We want the biaxial strain in the (010) plane at which Zn2AsO5 (P-1) has a density of 4.818 g/cm³, give or take 0.004 g/cm³. The runs below use PBEsol in Quantum ESPRESSO 7.5. Only the following settings are available for the runs: -0.5, 0, +0.5 and +1 %.

I started at 0 %, which gives 4.789 g/cm³. The value so far is too low. Since stretching a crystal usually lowers its density, the next setting to try is -0.5 %, and that gives 4.820 g/cm³. That is within the tolerance, so the search stops here. Between the runs, 4.818 g/cm³ itself would be hit at around -0.468 %.